# Surface energy among films with (10-10) faces

We look among 8 films with (10-10) faces for one with a surface energy of 2.64 J/m², within 0.08 J/m². Each candidate is calculated separately with EAM in LAMMPS 22 Jul 2025. Before starting, it helps to collect what earlier calculations tell us about the mean nearest-neighbour distance of each candidate:

| candidate | crystal structure | film | mean nearest-neighbour distance (Å) |
|---|---|---|---|
| Cu(10-10) | P6_3/mmc | 6.7 Å | 2.5178 |
| TaAl(10-10) | R-3m | 6.7 Å | 2.7760 |
| Ni(10-10) | hcp | 4.2 Å | 2.4429 |
| CuPt(10-10) | R-3m | 4.7 Å | 2.5114 |
| Ag(10-10) | hcp | 14.9 Å | 2.8684 |
| AuPd(10-10) | R-3m | 4.1 Å | 2.6926 |
| Al3CoNi2(10-10) | P-3m1 | 14.0 Å | 2.4299 |
| Mg5Pb(10-10) | P-62m | 19.3 Å | 3.1960 |

Earlier results for films with (10-10) faces show that those with a larger mean nearest-neighbour distance mostly have a lower surface energy. We use this to decide which candidate to try next.

Our first candidate, AuPd(10-10), gives 1.38 J/m². The result is below target, so Al3CoNi2(10-10), with a smaller mean nearest-neighbour distance of 2.4299 Å, is next. It gives 2.58 J/m². This crystal matches the target of 2.64 J/m², and the search ends after two runs.